## Which pressure gives the target lattice parameter c for InAlSb2 (P-4m2)

I wanted to find the pressure at which InAlSb2 (P-4m2) had a lattice parameter c of 6.2755 Å, to within 0.0100 Å, and ran r2SCAN calculations in GPAW 26.7.0 to find it. The set of settings open to calculation was 0, 2, 4 and 8 GPa, and nothing else.

The first run, at 0 GPa, gave 6.3497 Å. Since pressure usually shortens the lattice parameters and the current value was too high, the next run went to 2 GPa. That run gave 6.2703 Å. That was within the tolerance of the target, so the search stopped there.